The aim was to find the biaxial strain in the (001) plane at which MgHfFe2Pt2 (Imm2) attained a volume per atom of 16.07 Å³ within 0.02 Å³. Calculations were performed with PBE in VASP. Only the settings -1, 0, +1 and +2 % were available for the calculations.

We started at 0 % and obtained 15.75 Å³. The result was too low, so the next setting was taken on the side indicated by the relation that stretching a crystal usually gives it more volume. +1 % was then calculated, giving 15.91 Å³. A straight line through the last two runs reached the target at about +2.0 %. The nearest available setting, +2 %, gave 16.06 Å³. The run at +2 % gave 16.06 Å³, which met the target of 16.07 Å³, after three runs in total.